# Screening crystals that contain selenium for a target volume per atom

Target: a volume per atom of 24.19 Å³, within 0.20 Å³, among 11 crystals that contain selenium. Each candidate is calculated separately with rev-vdW-DF2 in VASP 6.6.1.

The mean atomic mass is already known for each candidate:

\begin{tabular}{lrr}
\hline
candidate & structure & mean atomic mass (u) \\
\hline
WMo3Te7Se & Pm & 120.3 \\
TaNb3Se8 & R3m & 91.0 \\
Hf2Se3S & P3m1 & 104.3 \\
GaInSe2 & P3m1 & 85.6 \\
BePbSeS & P3m1 & 81.8 \\
CdPbSeS & R3m & 107.7 \\
V4Te7Se & P3m1 & 98.0 \\
Mo4Te3Se3SO & Pm & 87.6 \\
Ti5TeSe8S & P3m1 & 68.7 \\
GaTlTeSe & Cm & 120.2 \\
FeSbSe4 & P-6m2 & 82.2 \\
\hline
\end{tabular}

Among crystals that contain selenium, a higher mean atomic mass has mostly gone with a larger volume per atom in earlier results, so the search uses that as a guide.

1. The first run is for WMo3Te7Se: 25.07 Å³.
2. Too high. Going to a lower mean atomic mass, I picked CdPbSeS (107.7 u), which gives 24.72 Å³.
3. A straight line through the last two results puts the target at a mean atomic mass of about 88.6 u. Among the remaining candidates, Mo4Te3Se3SO comes nearest, at 87.6 u. It gives 21.29 Å³.
4. The last two results, joined by a straight line, point to a mean atomic mass of about 104.6 u. Among the candidates left, Hf2Se3S is nearest, with 104.3 u, and gives 24.11 Å³.

So this crystal is the one, and no further candidates need checking.